I wanted to find the biaxial strain in the (100) plane at which MoB (Cmcm) had a mean nearest-neighbour distance of 2.1085 Å, to within 0.0020 Å, and ran MACE-MPA-0 calculations in MACE 0.3.16 to find it. Runs were possible at 0, +1.2, +2.4 and +3.6 % and at no other settings.

The starting point was 0 %, and the run there gave 2.0863 Å.
The result so far was too low, and stretching a crystal usually moves its atoms apart. That pointed to +2.4 % as the next setting, which gave 2.1087 Å.
Since that was close enough to 2.1085 Å, no further runs were needed.